Picking a crystal by net spin moment per atom among films with (11-20) faces

Here's a search through 14 films with (11-20) faces for a net spin moment per atom of 0.7 μB (tolerance 0.1 μB). Each net spin moment per atom is a PBEsol calculation in Quantum ESPRESSO, done one candidate at a time.

Here is the mean nearest-neighbour distance for each candidate, taken from earlier calculations:

```json
[
  {"candidate": "FeNi(11-20)", "crystal structure": "R-3m", "film": "3.7 Å", "mean nearest-neighbour distance (Å)": 2.36},
  {"candidate": "CoRh(11-20)", "crystal structure": "R-3m", "film": "6.5 Å", "mean nearest-neighbour distance (Å)": 2.46},
  {"candidate": "TaVN2(11-20)", "crystal structure": "P-6m2", "film": "5.7 Å", "mean nearest-neighbour distance (Å)": 1.99},
  {"candidate": "FeCo(11-20)", "crystal structure": "R-3m", "film": "7.4 Å", "mean nearest-neighbour distance (Å)": 2.39},
  {"candidate": "MnCoGe(11-20)", "crystal structure": "P6_3/mmc", "film": "6.0 Å", "mean nearest-neighbour distance (Å)": 2.40},
  {"candidate": "FePd(11-20)", "crystal structure": "R-3m", "film": "6.7 Å", "mean nearest-neighbour distance (Å)": 2.54},
  {"candidate": "CoPd(11-20)", "crystal structure": "R-3m", "film": "9.2 Å", "mean nearest-neighbour distance (Å)": 2.48},
  {"candidate": "CoPdO2(11-20)", "crystal structure": "R-3m", "film": "7.0 Å", "mean nearest-neighbour distance (Å)": 1.88},
  {"candidate": "MgNiO2(11-20)", "crystal structure": "R-3m", "film": "6.0 Å", "mean nearest-neighbour distance (Å)": 1.99},
  {"candidate": "NbVN2(11-20)", "crystal structure": "P-6m2", "film": "7.1 Å", "mean nearest-neighbour distance (Å)": 2.02},
  {"candidate": "Ni(11-20)", "crystal structure": "hcp", "film": "3.7 Å", "mean nearest-neighbour distance (Å)": 2.30},
  {"candidate": "FePt(11-20)", "crystal structure": "R-3m", "film": "5.4 Å", "mean nearest-neighbour distance (Å)": 2.53},
  {"candidate": "CrN(11-20)", "crystal structure": "P6_3/mmc", "film": "5.3 Å", "mean nearest-neighbour distance (Å)": 1.88},
  {"candidate": "CrTe(11-20)", "crystal structure": "NiAs type", "film": "8.1 Å", "mean nearest-neighbour distance (Å)": 2.71}
]
```

Among films with (11-20) faces, the earlier data show mean nearest-neighbour distance and net spin moment per atom mostly rising together: a larger mean nearest-neighbour distance usually means a larger net spin moment per atom. The choice of candidates follows that.

I started with CoPdO2(11-20), which gives 0.2 μB. Too low. Moving to a larger mean nearest-neighbour distance, the next candidate is NbVN2(11-20) (2.02 Å), which gives 0.2 μB. The value falls short, so the search moves to a larger mean nearest-neighbour distance. Ni(11-20), with 2.30 Å, comes out at 0.8 μB. It's within the tolerance, so this is the one. Total: three runs.